# Pressure and the lattice parameter c of Sr2TaBiO6 (Amm2)

The question addressed here is at which pressure the lattice parameter c of Sr2TaBiO6 (Amm2) comes to 6.24 Å within 0.03 Å. Calculations with PET-MAD-S 1.6 in UPET 0.3.1 provide the answer. Runs can be carried out at 0, 1.5, 3 and 4.5 GPa, and at no other setting.

The first run, at 0 GPa, gives 6.63 Å. It is known that pressure usually shortens the lattice parameters. As the result so far is too high, the search moves to 1.5 GPa, where the value is 6.37 Å.

Continuing in the same direction, the next run at 3 GPa gives 6.23 Å. This value lies within the tolerance of the target, so the search stops here.